In this exercise, the biaxial strain in the (0001) plane is varied until the volume per atom of ZrSn3Se8 (P-3m1) lies within 0.040 Å³ of 26.399 Å³. The volume per atom is calculated with rVV10 in the unnamed code. The settings that can be run are -1.5, -0.75, 0, +0.75 and +1.5 %, and nothing in between.

The search begins at 0 %, which gives 26.828 Å³. So far the result is too high, and it is known that stretching a crystal usually gives it more volume. The search therefore continues with −1.5 % and obtains 26.403 Å³. The target of 26.399 Å³ is now met within the tolerance, and the search is complete.